I ask which of 17 crystals of space group R3 has a transverse speed of sound of 2.13 km/s, within 0.09 km/s, and calculate the transverse speed of sound for one candidate at a time with PET-OMat-S+D3(BJ) in UPET 0.3.1. For each candidate, the table gives its mean nearest-neighbour distance from earlier calculations.

```
candidate      mean nearest-neighbour distance (Å)
Ru4SiGe3                                      2.43
Li2TiWO6                                      1.90
LaFe2BiO6                                     2.08
Li2TaSbO6                                     1.97
AlGa2InS6                                     2.40
Li2ZrWO6                                      1.96
Li2WSnO6                                      1.95
Co4SbAs3S4                                    2.29
AlGa4InSb6                                    2.67
BaHfFe2O6                                     2.06
Sr2CaGa3Sn3H3                                 2.17
AlGa7As6P2                                    2.40
Li7VO6                                        1.88
Y2GaN3                                        2.09
Co4Sb3AsS4                                    2.33
Li2ZrSO6                                      1.77
Y4AlGaN6                                      2.05
```

I choose candidates with the help of earlier results for crystals of space group R3: in these, the mean nearest-neighbour distance and the transverse speed of sound mostly move in opposite directions, so a larger mean nearest-neighbour distance points to a lower transverse speed of sound.

A first calculation, for Li2TaSbO6, gives a transverse speed of sound of 4.08 km/s. To bring the value down I take AlGa4InSb6, whose mean nearest-neighbour distance of 2.67 Å is larger. It yields 2.18 km/s. The search is complete after two runs, since this is the crystal sought.